## Finding the biaxial strain in the (0001) plane that gives Al3AsPN (P3m1) the wanted density

So, for Al3AsPN (P3m1), we're looking for the biaxial strain in the (0001) plane where the density comes out at 3.235 g/cm³, within 0.006 g/cm³. Each run is a PBEsol calculation in Quantum ESPRESSO. The runs available to us cover -2.4, -1.6, -0.8 and 0 %, and nothing in between.

Our first run is at -2.4 %, and it returns 3.277 g/cm³. Here is the reasoning. The value is too high, and stretching a crystal usually lowers its density. Following that, we pick -1.6 % and get 3.236 g/cm³. Close enough to 3.235 g/cm³, and the search ends after two runs.